Among 13 crystals of three elements, one with a mean nearest-neighbour distance of 2.474 Å is sought. The tolerance is 0.040 Å. Candidates are calculated one after another with MACE-MPA-0 in MACE.

The candidates and their known mean atomic mass are listed below.

| candidate | structure | mean atomic mass (u) |
|---|---|---|
| Zr2CrN3 | I4/mmm | 46.08 |
| ZrWN | P3m1 | 96.36 |
| Al5InN6 | P3m1 | 27.81 |
| Ba2ZrO4 | I4/mmm | 61.41 |
| Ta2Ga3Ag3 | P-4m2 | 111.83 |
| FeCo3S8 | R-3 | 40.76 |
| TiCO4 | F-43m | 20.65 |
| Hf3TiO8 | P-43m | 59.28 |
| In2CuSn2 | C2/c | 106.12 |
| LuMn2Si2 | I4/mmm | 68.20 |
| ScBiO3 | Cc | 60.39 |
| YAl2N3 | P-3m1 | 30.82 |
| GaAuTe2 | C2/m | 130.47 |

Within crystals of three elements, the mean nearest-neighbour distance is mostly larger where the mean atomic mass is higher. This rule from earlier results directs the search.

In2CuSn2 is calculated first. It gives 2.774 Å. Too high a value calls for a lower mean atomic mass. The next candidate is LuMn2Si2, at 68.20 u. The result is 2.477 Å. The target of 2.474 Å is reached within the tolerance. This crystal is the answer, found after two runs.